# Finding a crystal with a given band gap among crystals that contain indium

Which of 10 crystals that contain indium has a band gap of 1.12 eV, within 0.20 eV? I calculate the band gap with HSE03 in VASP, one candidate at a time. I took the structures from an earlier relaxation with r2SCAN.

Below, each candidate is listed with its mean atomic mass, which I already have.

```
candidate      structure  mean atomic mass (u)
InCuSn2O6           Amm2                    51
Ga2InAs3            Imm2                    80
Ba2VInO6          P4/mmm                    54
Sc6AlGa2InN10       Amm2                    35
YSc2InO6              R3                    39
AlIn2AsP2           P3m1                    66
In6As4PN              Pm                    86
Sc2AlInO6             Cm                    33
Sc2AlInN4           Pmm2                    36
AlGa2InSb4            Cm                    96
```

In earlier results for crystals that contain indium, the band gap mostly went down when the mean atomic mass went up. This guides the search.

For Sc2AlInO6, the first candidate, the band gap comes out as 4.92 eV.

Too high, so I move to a higher mean atomic mass and pick Ga2InAs3 (80 u). The result is 0.73 eV.

That is too low, so I take a crystal with a lower mean atomic mass next: AlIn2AsP2, whose mean atomic mass is 66 u. It gives 1.25 eV.

The result lies within the tolerance, so this crystal is the one sought.